Among 12 crystals that contain tantalum, we look for one with a longitudinal speed of sound of 4.59 km/s within 0.05 km/s, calculating candidates one at a time with PET-OMAD-S in UPET.

The known mean atomic mass of the candidates is as follows:

```
candidate   structure  mean atomic mass (u)
TaAlRu2        P4/mmm                 102.5
TaNb3P4            C2                  72.9
Ti3TaSi3Ge         Pm                  60.2
HfTa3C4        I4/mmm                  96.2
ZrTaMoSi6          P2                  59.6
TaMoN2           Pmm2                  76.2
Ta2Nb3C5         R-3m                  70.1
TaMo2CN2        P-6m2                  68.8
Ta2Al5Cu       P4/mmm                  70.0
TaCu2Ir        P4/mmm                 125.1
TiTa2Si6         C222                  64.3
ZrTaN2          P-3m1                  75.0
```

Earlier results for crystals that contain tantalum show that those with a higher mean atomic mass mostly have a lower longitudinal speed of sound, which guides the choice.

1. We start with Ta2Al5Cu, whose longitudinal speed of sound comes out as 5.52 km/s.
2. Being too high, the result calls for a higher mean atomic mass. TaAlRu2, with 102.5 u, gives 5.81 km/s.
3. Contrary to the rule of thumb, the result moved away from the target with TaAlRu2. Factors other than the mean atomic mass play a role, and we go on. A higher mean atomic mass should lower the result, so TaCu2Ir (125.1 u) is calculated next, giving 4.62 km/s.

It is thus the crystal sought, identified after three runs.